# A screen of point defects in crystals that contain oxygen by change in volume per atom

The target is a change in volume per atom of 9.05 %, within 0.50 %. There are 12 point defects in crystals that contain oxygen to choose from. Candidates are calculated one by one, using PBEsol in Quantum ESPRESSO 7.5.

Each candidate's distance to the site's neighbours comes from an earlier calculation. The table gathers these values.

| candidate | crystal structure | defect | mean distance to neighbours (Å) |
|---|---|---|---|
| YClO | P4/nmm | N-doped, cell of 24 atoms | 2.2665 |
| Ba2MnMoO6 | Fm-3m | 16.7% N | 1.8938 |
| Si2GeO6 | C2 | 12.5% B | 1.4683 |
| NbV3O8 | Pmm2 | 12.5% N | 1.8807 |
| In2CdO4 | spinel | P-doped, cell of 28 atoms | 2.5016 |
| HfTi3O8 | P2/m | 12.5% Cl | 2.4742 |
| LaVO4 | I4_1/amd | 12.5% N | 1.7672 |
| SrTi2PbO6 | Pmm2 | 16.7% N | 2.0578 |
| LiCrO2 | R-3m | F-doped, cell of 28 atoms | 2.1469 |
| BaGe2PbO6 | P4/mmm | 12.5% Al | 1.9667 |
| BaTiO3 | R3m | V-doped, cell of 35 atoms | 1.8583 |
| Bi2SO2 | I4/mmm | F-doped, cell of 25 atoms | 2.4614 |

The choice is guided by earlier results. In point defects in crystals that contain oxygen, the distance to the site's neighbours and the change in volume per atom mostly rise together. A larger distance to the site's neighbours points to a larger change in volume per atom.

Start with LaVO4 with 12.5% N. The calculation gives 1.55 %.

The value falls short. So the search moves to a larger distance to the site's neighbours. Next is N-doped YClO, with 2.2665 Å. It yields 0.88 %.

Against the rule of thumb, N-doped YClO moved the result away from the target. The distance to the site's neighbours is not the only factor. The search continues. Since we fell short, the next choice is HfTi3O8 with 12.5% Cl, with a larger distance to the site's neighbours of 2.4742 Å. Its result is 9.08 %.

This crystal meets the target of 9.05 %. The search is complete.